At which biaxial strain in the (10-10) plane does the density of Si3Ge2Sn (P3m1) reach 4.088 g/cm³, within 0.010 g/cm³? Calculations with SevenNet-0 in SevenNet 0.13.0 can answer this. Runs were possible at a fixed set of settings only. These were -2.4, -1.2, 0, +1.2 and +2.4 %.

A first calculation at 0 % gives 4.107 g/cm³. It is known that stretching a crystal usually lowers its density. With the value too high, the search turns to +2.4 %. The result there is 4.004 g/cm³.

One result is above the target and the other below, at 0 % and +2.4 %. A run at +1.2 %, in between, gives 4.055 g/cm³. So the search stops here. The results for 0 % and +1.2 %, which are neighbours, enclose 4.088 g/cm³. Still, neither is within the tolerance. The closer result belongs to 0 %: 4.107 g/cm³. A straight line between the two would meet the target at about +0.4 %.